# Search over strain along [100] under uniaxial stress for a target density of Ni2AgAu (Pmm2)

Calculations with PBEsol in VASP were used to find the strain along [100] under uniaxial stress giving Ni2AgAu (Pmm2) a density of 12.735 g/cm³, within 0.006 g/cm³. Runs were possible only at the following settings: -3, -2, -1 and 0 %.

The first run, at 0 %, gave 12.695 g/cm³. The next setting, -2 %, was chosen on the side indicated by the fact that stretching a crystal usually lowers its density, as the value so far was too low. It gave 12.777 g/cm³. A linear estimate from the last two runs put the target at about -1.0 %. The run was made at -1 %, the nearest available, and gave 12.734 g/cm³. With this the target was reached within the tolerance. The search took three runs in total.